### Search over share of Si replaced by Ti for a set mean nearest-neighbour distance of SiO2 (P6_3/mmc)

The question is which share of Si replaced by Ti brings the mean nearest-neighbour distance of SiO2 (P6_3/mmc) to 1.7291 Å, within 0.0100 Å. Calculations with PBEsol in VASP answer it. The set of possible settings is limited to 0, 25, 50, 75 and 100 %.

Starting at 100 % yields 1.8064 Å. The first setting lay at the edge of the range. The resulting value was too high. The search could only continue in one direction. It continued with 50 %. The value there is 1.6551 Å. Fitting a straight line to the last two points puts the target at about 74 %. The run at 75 %, the nearest option, gives 1.7254 Å. This matches the target within the tolerance. The search ends here.

All runs appear below in the order in which they were made.

```
share replaced (%)  mean nearest-neighbour distance (Å)
100                                              1.8064
50                                               1.6551
75                                               1.7254
```